# Adjusting the strain along [11-20] under uniaxial stress to reach a wanted band gap in HfSe2 (CdI2 type)

Our target is a band gap of 1.607 eV for HfSe2 (CdI2 type), with a tolerance of 0.006 eV. The quantity to vary is the strain along [11-20] under uniaxial stress. Calculations are done with PBEsol0 in PySCF. The crystal structures were relaxed beforehand with PBE+D3(BJ). Runs are possible only at the settings -1.5, -1, -0.5 and 0 %.

Step 1: run at -1.5 %. The value is 1.477 eV.

A first result below the target at the outermost setting leaves only one direction open. The search therefore turns to -1 % and finds 1.547 eV.

We draw a straight line through the last two results. It meets the target near -0.57 %. We run at -0.5 %, the closest setting, and get 1.582 eV.

A linear estimate from the last two runs gives about -0.14 %. The nearest setting we can use is 0 %. There the value is 1.603 eV.

This is within the tolerance. The search ends here.

The table that follows repeats each run described above. The runs are given in the order in which they were made.

| strain (%) | band gap (eV) |
|---|---|
| -1.5 | 1.477 |
| -1 | 1.547 |
| -0.5 | 1.582 |
| 0 | 1.603 |